### Setting the share of Cl replaced by Br for a given formation energy of Y2PCl3 (P4/mmm)

It is to be determined at which share of Cl replaced by Br a formation energy of -1.788 eV/atom ± 0.010 eV/atom is obtained for Y2PCl3 (P4/mmm). MACE-MPA-0 calculations are run in MACE for this. No settings other than 0, 33.3, 66.7 and 100 % are accessible for the runs.

The search is started at 100 %, where -1.602 eV/atom results.

Too high a value was returned by the first run, made at an extreme setting. This left settings on a single side, of which 33.3 % was taken next. It gave -1.786 eV/atom.

This result is accepted, as it falls within the tolerance of the target. The search required two runs.